Using tblite 0.8.0 with GFN1-xTB, a series of runs is made to locate the pressure at which the lattice parameter b of Al3As2P (Imm2) matches 11.6414 Å to within 0.0100 Å. Calculations can be run only at the following settings: 0, 1.5, 3 and 6 GPa.

Starting at 0 GPa yields 11.7920 Å. It is known that pressure usually shortens the lattice parameters. With the present value too high, the search therefore moves to 3 GPa, which returns 11.6358 Å.

That lies within tolerance of the target of 11.6414 Å, and the search stops after two runs. If the runs are interpolated, 11.6414 Å itself would be reached at about 2.89 GPa.